## The minimum optical phonon frequency of crystals of space group Amm2 and the search for a target value

Which of 9 crystals of space group Amm2 has a minimum optical phonon frequency of 43 cm⁻¹, within 2 cm⁻¹? To answer this, the minimum optical phonon frequency was calculated one candidate at a time using PET-OMat-S in UPET. For each of the candidates, the bulk modulus had already been calculated previously, and the values are listed below.

| candidate | bulk modulus (GPa) |
|---|---|
| TaWMoP3 | 208.98 |
| Co3Cu3Sb2 | 123.28 |
| Al2Co3Cu3 | 151.08 |
| TaNb2CN2 | 304.78 |
| Ga3InSb2As2 | 47.54 |
| Hf3CoNi2P3 | 179.00 |
| Ga4SbAs2P | 56.81 |
| LaNbCoAu | 102.45 |
| ZrTiCr2Fe2 | 145.76 |

Previous results for crystals of space group Amm2 reveal a tendency for a higher bulk modulus to accompany a higher minimum optical phonon frequency, and the candidates were chosen with this in mind.

I started with TaWMoP3, and its minimum optical phonon frequency comes out as 82 cm⁻¹. As this is too high, a crystal with a lower bulk modulus was needed, so ZrTiCr2Fe2 (bulk modulus of 145.76 GPa) came next and gave 100 cm⁻¹. Against the rule of thumb, ZrTiCr2Fe2 moved the result further from the target, which shows that the bulk modulus alone does not decide the outcome, and the search goes on. Because the last result is too high, Ga3InSb2As2 was taken next, as its bulk modulus of 47.54 GPa is lower, and the calculation gives 34 cm⁻¹. A linear estimate from the last two results places the target near a bulk modulus of 60.93 GPa. Among the candidates left, Ga4SbAs2P is closest at 56.81 GPa, and its result is 43 cm⁻¹. This is close enough to the target of 43 cm⁻¹, so this crystal is the one that was sought, found after four runs.